Calculations with PBEsol in Quantum ESPRESSO are used to find the biaxial strain in the (001) plane at which the minimum direct gap of Sc2ZnO4 (spinel) is 3.026 eV, within 0.003 eV. Calculations can be carried out only at -2, -1, 0, +1 and +2 %.

At -2 %, the first calculation yields 3.034 eV.

The search began at an extreme of the available settings. The value obtained there was too high, which leaves only settings on one side. Of these, -1 % is taken next and gives 3.031 eV.

A straight line through the last two runs reaches the target at about +0.7 %. The nearest available setting, +1 %, gives 2.983 eV.

As the runs at -1 % and +1 % lie on either side of the target, the setting 0 % between them is tried next and gives 3.024 eV.

With this result inside the tolerance, the search ends.

Interpolation between the runs places the setting for exactly 3.026 eV at about -0.29 %.